# A survey of crystals of three elements for a prescribed mean nearest-neighbour distance

Among 11 crystals of three elements, a crystal is sought with a mean nearest-neighbour distance of 2.8420 Å, within a tolerance of 0.0400 Å. The mean nearest-neighbour distance of each candidate is calculated in turn with SevenNet-0, using SevenNet 0.13.0.

Known values of the mean atomic mass for all candidates are collected in the table below.

| candidate | structure | mean atomic mass (u) |
|---|---|---|
| InNiAu2 | I-4m2 | 141.86 |
| LaRu2P2 | I4/mmm | 80.60 |
| Sb2TeS2 | I4/mmm | 87.05 |
| Na2HgSe2 | I4/mmm | 80.90 |
| Au2IO3 | R-3m | 94.81 |
| Zr4Co7Ge6 | Im-3m | 71.37 |
| ZrTi3O8 | Immm | 30.23 |
| Ti3SnO8 | P-4 | 32.53 |
| NbWO5 | Amm2 | 50.96 |
| MnNi2Pt | Pmm2 | 91.85 |
| CuSnO3 | R-3 | 46.05 |

In earlier results for crystals of three elements, the mean atomic mass and the mean nearest-neighbour distance mostly rise together, those with a higher mean atomic mass having a larger mean nearest-neighbour distance. This serves as a guide to the choice.

For CuSnO3, the first candidate, the calculation yields 2.0556 Å. To raise the result, the search moves to a higher mean atomic mass, selecting Au2IO3 (94.81 u). The value obtained is 2.2248 Å. The result lies below the target. A candidate with a higher mean atomic mass is therefore selected, namely InNiAu2, at 141.86 u, and its calculation yields 2.8769 Å. This identifies the crystal sought, and the search concludes after three runs.